### Finding the share of O replaced by N at which AlGaO3 (C2/m) reaches a set lattice parameter c

This search finds the share of O replaced by N that gives AlGaO3 (C2/m) a lattice parameter c of 5.788 Å, within 0.002 Å. Each run is a PET-OMat-S calculation in UPET. Only the settings 0, 5.56, 8.33 and 16.67 % can be computed.

A first calculation at 16.67 % returns 5.813 Å. The opening run, at an extreme setting, gave too high a value. That leaves settings on a single side. Next is 8.33 %, with a result of 5.799 Å. A straight line through the two latest results meets the target near 1.8 %, so the next run uses 0 % and gives 5.777 Å. A straight line through the last two runs reaches the target at about 4.2 %. The nearest available setting, 5.56 %, gives 5.787 Å. The value falls within the tolerance, and no further runs are needed.